We want a crystal with a minimum direct gap of 4.382 eV, to within 0.200 eV, from a list of 9 crystals of space group Pnma. The calculations, with HSE06@PBE in GPAW, go one candidate at a time. The atomic positions and cell shapes come from an earlier relaxation with PBEsol, a different method from the one used for the values themselves. To guide the choice, the table below gives the mean atomic mass of each candidate, which is known in advance.

| candidate | mean atomic mass (u) |
|---|---|
| CsCNO | 44 |
| BaCO3 | 39 |
| SrF2 | 42 |
| K2Se3 | 63 |
| MgSiO3 | 20 |
| SrCO3 | 30 |
| Al2SiO5 | 20 |
| CsTeCN | 72 |
| CaCO3 | 20 |

Previous results for crystals of space group Pnma point to a pattern. Those with a higher mean atomic mass tend to have a smaller minimum direct gap, and this pattern steers the search.

The calculation for K2Se3, the first candidate, gives 1.831 eV. Since the value falls short, the search moves to SrF2, whose mean atomic mass of 42 u is lower. It gives 9.496 eV. This is too high, so the next candidate should have a higher mean atomic mass: CsCNO, with 44 u. It gives 5.885 eV. That is where the search ends without a match. Judging by the results so far and the rule that guided the search, the crystal we are after should have a mean atomic mass between 44 u and 63 u, yet none of the candidates not yet tried falls in that range. The closest result, 5.885 eV, came from CsCNO.